# Which of the crystals of space group C2/m reaches the wanted band gap

Calculations with HSE06 in the unnamed plane-wave code are used to find which of 13 crystals of space group C2/m has a band gap of 4.2 eV. Candidates are taken one by one, and a deviation of up to 0.2 eV is accepted. The structures were relaxed with a different method, PBEsol, before these calculations. The mean atomic mass is already known for every candidate:

```
candidate      mean atomic mass (u)
CsNa3S2                       44.33
ZrTiO4                        33.85
Na4AlGaNi2F14                 26.00
Mg2CdHg3O6                    71.57
HfMoO5                        50.63
TaAlO4                        45.32
Cs2NaCuO2                     64.06
Cd2As2O7                      44.24
FeCo3Si2                      48.14
Ga2HgSe2                      99.60
Cr2CoSe4                      68.40
AlInCu2O4                     41.61
Cs3La2LuS6                    86.99
```

Earlier results for crystals of space group C2/m show that those with a higher mean atomic mass mostly have a smaller band gap. This guides the choice of the next candidate.

The first candidate is AlInCu2O4. Its band gap comes out as 2.3 eV. The result is below the target. A crystal with a lower mean atomic mass is next, Na4AlGaNi2F14 at 26.00 u, and it gives 5.9 eV. Joining the last two results by a straight line suggests a mean atomic mass of about 33.37 u. ZrTiO4, at 33.85 u, is the nearest remaining candidate and gives 4.3 eV. This is the crystal the search was aiming for.